Target: a Fermi velocity of 3.2 ×10⁵ m/s for MgSiAsP (R3m), within 0.1 ×10⁵ m/s. Setting varied: biaxial strain in the (0001) plane. Method: PBEsol in GPAW. Keep in mind that the calculations are available at -3, -1.5, 0, +1.5 and +3 % and at no other settings.

The first run, at 0 %, gives 3.5 ×10⁵ m/s. Since the value is too high and one run says nothing about direction, we add a run at -1.5 %, which yields 3.8 ×10⁵ m/s. From a linear estimate through the last two points, the target should be reached at roughly +1.5 %. Running at the nearest setting, +1.5 %, gives 3.2 ×10⁵ m/s. This falls inside the tolerance, so no further runs are needed. In total the search took three runs.